For BAs (P6_3/mmc), we search for the strain along [11-20] under uniaxial stress that brings the maximum zone-centre phonon frequency without LO shift to 785.6 cm⁻¹ within 2.0 cm⁻¹. Each run is a rev-vdW-DF2 calculation in VASP 6.6.1. Keep in mind that calculations can be run only at 0, +1.5, +3 and +4.5 %, so the answer has to be one of these settings.

Our starting point is 0 %, which gives 816.7 cm⁻¹. Because the first run already sat at the end of the range and came out too high, every remaining setting lies on one side of it. We therefore continued with +3 % and obtained 794.3 cm⁻¹. From the last two runs, a linear estimate gives about +4.2 %. At +4.5 %, the nearest available setting, the result is 785.0 cm⁻¹. This is within the tolerance, so the search ends here.